# Screening of crystals that contain aluminium for a given longitudinal speed of sound

Candidates are taken from 10 crystals that contain aluminium and calculated one by one with UPET at the PET-OMAD-S level, until one has a longitudinal speed of sound within 0.100 km/s of 4.526 km/s. Table: volume per atom per candidate, from earlier calculations.

<table>
<tr><th>candidate</th><th>structure</th><th>volume per atom (Å³)</th></tr>
<tr><td>Al3In2SbAs4</td><td>Cm</td><td>26.058</td></tr>
<tr><td>HfAlPd2</td><td>P6_3/mmc</td><td>16.543</td></tr>
<tr><td>Al2GaBP2N2</td><td>Pm</td><td>13.207</td></tr>
<tr><td>Al3Cu</td><td>P-3m1</td><td>14.742</td></tr>
<tr><td>Al5SbAs3P</td><td>Cm</td><td>23.457</td></tr>
<tr><td>AlInBSb3</td><td>Imm2</td><td>26.573</td></tr>
<tr><td>Ti4Al3Ga</td><td>Cmmm</td><td>15.578</td></tr>
<tr><td>TiAlCu2</td><td>P4mm</td><td>13.412</td></tr>
<tr><td>AlGaB2N4</td><td>R3m</td><td>8.366</td></tr>
<tr><td>AlInAs2</td><td>P-4m2</td><td>25.409</td></tr>
</table>

In earlier results for crystals that contain aluminium, volume per atom and longitudinal speed of sound mostly move in opposite directions: a larger volume per atom means a lower longitudinal speed of sound. This informs which candidate is tried.

1. For HfAlPd2, the first candidate, the calculation gives 4.646 km/s.
2. Too high. Next candidate with a larger volume per atom: Al5SbAs3P (23.457 Å³), result 5.571 km/s.
3. The result for Al5SbAs3P moved away from the target, contrary to the rule of thumb. Volume per atom is therefore not the only factor. Since the value is above the target, AlInBSb3 is chosen for its larger volume per atom (26.573 Å³). Result: 4.099 km/s.
4. Fitting a straight line to the last two points gives a volume per atom of about 25.669 Å³. AlInAs2, at 25.409 Å³, is the nearest match left. It yields 4.549 km/s.

This crystal is the one that was looked for.